Using PBE in Quantum ESPRESSO, we look for the biaxial strain in the (001) plane at which the band gap of Lu2Si2O7 (C2/m) equals 4.80 eV to within 0.02 eV. We can run the calculation at 0, +1, +2 and +3 %, and at no other setting.

Our starting point is +3 %, which gives 4.52 eV.

Because the first run already sat at the end of the range and came out too low, every remaining setting lies on one side of it. We therefore continued with +1 % and obtained 4.80 eV. This is within the tolerance, so the search ends here.